**Searching among crystals of space group Cm for a given formation energy**

Which of 10 crystals of space group Cm has a formation energy of -1.2996 eV/atom, to within 0.0400 eV/atom? We calculate the formation energy with r2SCAN in GPAW 26.7.0, one candidate at a time. The following table gives the mean atomic mass of all candidates, known before the search begins.

\begin{tabular}{lr}
\hline
candidate & mean atomic mass (u) \\
\hline
TaNbAs4 & 95.59 \\
Ta4Nb2N3 & 105.74 \\
AlIn6As6P & 85.46 \\
Mg3CdSe4 & 62.65 \\
Al3GaIn2Sb5As & 88.67 \\
Mg6Te4SeS & 63.94 \\
Mg2TeS & 52.07 \\
Zn2CdHgS4 & 71.50 \\
In6Sb5As & 114.39 \\
Al3GaIn2Sb2As4 & 76.96 \\
\hline
\end{tabular}

Earlier results for crystals of space group Cm show that those with a higher mean atomic mass mostly have a higher formation energy. We use this to guide the choice. Starting with Ta4Nb2N3, we obtain -1.0418 eV/atom. Since we are above the target, we choose a crystal with a lower mean atomic mass. Al3GaIn2Sb5As, at 88.67 u, gives -0.2880 eV/atom. The value for Al3GaIn2Sb5As lies further from the target, which the rule of thumb did not predict. So the mean atomic mass is not all that matters, and we go on. Since we are above the target, we choose a crystal with a lower mean atomic mass. Mg2TeS, at 52.07 u, gives -1.3066 eV/atom. That is close enough to the target of -1.2996 eV/atom, so this crystal is our answer.